### Matching a target formation energy among crystals of space group Cm

To find which of 11 crystals of space group Cm came to a formation energy of -0.8981 eV/atom, within 0.0300 eV/atom, candidates were calculated singly in GPAW 26.7.0 with PBE+D3(BJ).

The mean atomic mass was already known for each candidate and is listed below.

| candidate | mean atomic mass (u) |
|---|---|
| Zr2TeSe2S | 83 |
| VMo2Se2S4 | 59 |
| GaCuI3Br | 99 |
| InCuI3Br | 106 |
| Ga3In3TeSe5 | 90 |
| HfSn2Se2S4 | 78 |
| TiSnSe3S | 73 |
| Sn2SeS3 | 69 |
| Nb4SeS7 | 56 |
| AlCuI3Br | 92 |
| TiSnS4 | 49 |

Earlier results for crystals of space group Cm showed that those with a higher mean atomic mass mostly had a higher formation energy, and this guided the choice of candidates. GaCuI3Br was calculated first. Its formation energy was -0.5984 eV/atom. Since the value exceeded the target, the next candidate was HfSn2Se2S4, with a lower mean atomic mass of 78 u. Its result was -0.8193 eV/atom. The value lay above the target, so TiSnSe3S, with a lower mean atomic mass (73 u), followed. It gave -0.7375 eV/atom. Against expectation, TiSnSe3S moved the result away from the target, showing that the mean atomic mass did not settle the matter. A candidate with a lower mean atomic mass was needed because the result was too high. VMo2Se2S4, with 59 u, gave -0.8942 eV/atom. This crystal matched the target of -0.8981 eV/atom, and the search was ended after four runs.